### Adjusting biaxial strain in the (10-10) plane to reach a chosen strain normal to the plane in AlIn2N3 (P3m1)

The aim of this search is to find the biaxial strain in the (10-10) plane at which the strain normal to the plane of AlIn2N3 (P3m1) reaches -1.73 %, within 0.20 %. Each setting is checked by a calculation with PBEsol in VASP. The available settings are -2, -1, +1 and +2 %, and runs at any other setting are not possible.

The search begins at -2 %, where the calculation gives 1.82 %. The value obtained so far is too high. Because a crystal that is stretched in a plane usually gets thinner across it, the search moves to +1 %, which gives -0.86 %.

A straight line through the last two runs reaches the target at about +2.0 %. The nearest available setting is +2 %, which gives -1.69 %. The value is close enough to the target, and the workflow ends the search at this point.